Which of 14 cadmium-doped crystals has a change in volume per atom of 1.8 %, within 0.1 %? This is answered by calculating the change in volume per atom of one candidate at a time, with PBEsol in the unnamed plane-wave code.

For each candidate, the distance to the site's neighbours is already known from previous calculations. These values are listed below.

| candidate | crystal structure | defect | mean distance to neighbours (Å) |
|---|---|---|---|
| Ti4Bi2O11 | C2/m | Cd-doped, cell of 51 atoms | 2.328 |
| AlGaInP3 | P3m1 | Cd-doped, +1% biaxial strain in the (0001) plane, cell of 24 atoms | 2.506 |
| SnO2 | Pbcn | Cd-doped, cell of 24 atoms | 2.176 |
| SiO2 | P3_221 | Cd-doped, cell of 54 atoms | 2.043 |
| Al3In | I4/mmm | Cd-doped, cell of 32 atoms | 3.017 |
| ZrAg5 | P4/mmm | Cd-doped, cell of 24 atoms | 2.955 |
| Sc2GaInN4 | P2_1/m | Cd-doped, cell of 32 atoms | 2.299 |
| Rh3Pb2S2 | R-3m | Cd-doped, cell of 28 atoms | 2.852 |
| Ag3Pt | Cu3Au type | Cd-doped, cell of 32 atoms | 2.847 |
| AlGa3In2SbAs5 | Cm | Cd-doped, cell of 36 atoms | 2.656 |
| Al4CuPt3 | R3 | Cd-doped, cell of 32 atoms | 2.732 |
| AlFe | CsCl type | Cd-doped, cell of 32 atoms | 2.530 |
| GaInTe2 | R-3m | Cd-doped, cell of 52 atoms | 2.999 |
| ZnGa2S4 | P-42m | Cd-doped, cell of 28 atoms | 2.487 |

Within cadmium-doped crystals, previous results show an opposite trend between the two properties: as the distance to the site's neighbours increases, the change in volume per atom mostly decreases. The next candidate is chosen with this in mind. The search begins with Cd-doped Al3In, which gives 1.1 %. To bring the result up, the search picks a crystal with a smaller distance to the site's neighbours: Cd-doped Ag3Pt (2.847 Å). It gives 0.3 %. Against the rule of thumb, the result moved away from the target with Cd-doped Ag3Pt. The distance to the site's neighbours does not account for everything, so the search goes on. To bring the result up, the search picks a crystal with a smaller distance to the site's neighbours: Cd-doped ZnGa2S4 (2.487 Å). It gives 2.1 %. Drawing a straight line through the last two points gives a distance to the site's neighbours of roughly 2.547 Å for the target, and the nearest remaining candidate, Cd-doped AlFe (2.530 Å), yields 1.8 %. It matches the target of 1.8 %, so the search ends here.